## Search among crystals of three elements for a given density

Among 11 crystals of three elements, a crystal with a density of 1.85 g/cm³ ± 0.20 g/cm³ is sought. Candidates are calculated one by one with PBEsol in Quantum ESPRESSO. Known mean atomic mass of the candidates:

```
candidate          mean atomic mass (u)
Nb2SnO6 (P-3m1)                    44.5
CdPbSe2 (Pmn2_1)                  119.4
VGaC2 (P6_3mc)                     36.2
Ge3SnTe4 (Cmmm)                   105.9
MgVS2 (C2/m)                       34.8
Na6S5O (P31m)                      26.2
Sr2AuSb (Heusler)                 123.5
TiInCu2 (Heusler)                  72.4
Sr2SeO (P4/mmm)                    67.6
Ta2PdO6 (Cmmm)                     62.7
Li6AlCu (P-6m2)                    16.5
```

Earlier results for crystals of three elements show that those with a higher mean atomic mass mostly have a higher density. This guides the choice of candidates.

1. Starting with TiInCu2 gives 8.26 g/cm³.
2. Above target, so the next choice is Na6S5O, with a lower mean atomic mass of 26.2 u. It yields 2.09 g/cm³.
3. From the last two results, a linear estimate places the target at a mean atomic mass of about 24.4 u. The candidate nearest to this is Li6AlCu, with a mean atomic mass of 16.5 u. It gives 1.72 g/cm³.

This crystal satisfies the tolerance for the target value 1.85 g/cm³, which ends the search after three runs.